Among 12 crystals of three elements, one was sought with a shear modulus of 24 GPa, within 6 GPa. The LDA calculations, run in SIESTA, took one candidate at a time.

Previous calculations supplied the starting point, namely the volume per atom of each candidate, listed here.

```
candidate         structure  volume per atom (Å³)
Al2NiRh              P4/mmm                  12.2
Y2PN                 P4/mmm                  17.9
ZnTlF3     cubic perovskite                  13.2
Ba4Sb2O              I4/mmm                  34.0
Zn2BiBr                 R3m                  29.0
HfGeO4                 Cmmm                  10.8
Zr3HfN4               Pm-3m                  11.6
GaBP2                 P-4m2                  15.3
InAlN2                 P3m1                  12.7
BeCd2Se3               P3m1                  23.3
TaNb3S8                 R3m                  18.1
WMoN2              P6_3/mmc                   9.8
```

Previous calculations on crystals of three elements had shown a tendency for the shear modulus to be lower when the volume per atom was larger. That tendency guided which candidate came next.

GaBP2 was calculated first. Its shear modulus came to 87 GPa.

The value was too high, pointing to a larger volume per atom. The next candidate, BeCd2Se3 with 23.3 Å³, gave 18 GPa.

This was the crystal in question, since its value lay within the tolerance of the target.